The formation energy of crystals that contain barium and the selection of a candidate

This section seeks, among 12 crystals that contain barium, one whose formation energy is -3.4300 eV/atom within 0.1000 eV/atom. Each candidate is calculated in turn with r2SCAN+D3(BJ) in VASP 6.6.1.

For each candidate, the volume per atom is already known from earlier calculations and is given in the following table.

| candidate | structure | volume per atom (Å³) |
|---|---|---|
| BaSnF4 | P4/nmm | 16.80 |
| BaO | rock salt | 21.05 |
| BaIn2AuGe | I4mm | 25.47 |
| Ba3PbO4 | Amm2 | 20.33 |
| Ba6AgBiN2 | P-6m2 | 33.22 |
| BaGe2 | CdI2 type | 27.45 |
| BaAuSi2Ge | I4mm | 21.07 |
| Ba3BiN | P6_3/mmc | 33.51 |
| BaPbF4 | P4/nmm | 17.09 |
| Ba4Te3S | Pm-3m | 40.88 |
| Ba2Si | antifluorite | 42.36 |
| BaAu5 | P6/mmm | 21.89 |

The choice of the next candidate draws on earlier results for crystals that contain barium: there, a larger volume per atom mostly accompanies a higher formation energy.

Starting with BaO, the calculation gives -2.8705 eV/atom.

To bring the value down, the next candidate is BaPbF4, whose volume per atom is smaller at 17.09 Å³. The result is -3.3815 eV/atom.

With this result inside the tolerance, the search among crystals ends after two runs.